I wanted the biaxial strain in the (010) plane at which NbW2MoS8 (Pmm2) has a density of 6.192 g/cm³, to within 0.020 g/cm³. To find it, I ran PBE+D3(BJ) in VASP. The only settings available for runs are 0, +1, +2 and +3 %.

I started at 0 %, which gives 6.403 g/cm³. The result so far is too high. Since stretching a crystal usually lowers its density, I moved to +2 %, which gives 6.183 g/cm³. The target of 6.192 g/cm³ is met within the tolerance, and the search stops.